Searching crystals of space group Immm that contain nitrogen for a chosen lattice parameter a

There are 10 crystals of space group Immm that contain nitrogen to choose from, and the one wanted has a lattice parameter a of 3.222 Å, to within 0.020 Å. Its lattice parameter a is found by calculations with PBEsol in GPAW, done for one candidate after another. Each candidate's mean atomic mass is known in advance and appears in the table below.

```
candidate	mean atomic mass (u)
Sc2InN3	41.13
Hf2InN3	85.64
Hf2SN2	83.41
Hf2TeN2	102.52
HfMo2N3	68.74
Zr2HfN3	67.16
Hf2SeN2	92.79
Ti2Nb3CN4	44.25
Zr3CN2	52.28
Y4InN5	54.05
```

Previous results for crystals of space group Immm that contain nitrogen indicate that the lattice parameter a is mostly larger where the mean atomic mass is higher. This relation guided the search.

The search starts with Hf2TeN2, which gives 3.672 Å.

Since the result is above the target, a crystal with a lower mean atomic mass is chosen next. This is Y4InN5, whose mean atomic mass is 54.05 u, and it gives 3.412 Å.

The value is too high. The next choice is therefore Sc2InN3, which has a lower mean atomic mass of 41.13 u, and its result is 3.214 Å.

This is within the tolerance of the target, so this crystal is the one that was looked for.